Calculations with PW91 in SIESTA 5.4.2, made for one candidate at a time, are to find which of 9 crystals of space group R3m has an effective hole mass of 0.314 mₑ, within 0.030 mₑ. Previous calculations provide the minimum direct gap for all candidates.

| candidate | minimum direct gap (eV) |
|---|---|
| AlInAs2 | 0.34 |
| MgZn4S5 | 2.27 |
| Sr4GeTe4Se | 1.06 |
| ScZnTlO4 | 1.04 |
| Cd4HgS5 | 0.66 |
| MgCd4Te2Se3 | 0.36 |
| Be4CdS5 | 1.86 |
| Mg2Zn2CdO5 | 0.86 |
| InBN2 | 0.82 |

Among crystals of space group R3m, a larger minimum direct gap has mostly gone together with a larger effective hole mass in earlier results, and the choice of candidates follows this trend.

The calculation for the first candidate, Be4CdS5, yields 0.731 mₑ. To bring the value down, a crystal with a smaller minimum direct gap is needed. Sr4GeTe4Se, with 1.06 eV, gives 0.513 mₑ. Since the value is too high, InBN2 is chosen next for its smaller minimum direct gap of 0.82 eV. It yields 0.312 mₑ. It is thus the crystal that was looked for.